**Finding the biaxial strain in the (0001) plane that gives ReMoTe2S2 (P3m1) a target volume per atom**

The question here is at which biaxial strain in the (0001) plane the volume per atom of ReMoTe2S2 (P3m1) reaches 20.300 Å³, within 0.020 Å³. We answer it with PBE+D3(BJ) calculations in VASP 6.6.1. The set of settings that can be run is fixed to 0, +0.5, +1 and +1.5 %.

At +1 %, the first calculation comes out at 20.437 Å³. We know that stretching a crystal usually gives it more volume. With the current value too high, the workflow steps to +0.5 % and obtains 20.296 Å³. That is close enough to 20.300 Å³, and the search ends after two runs.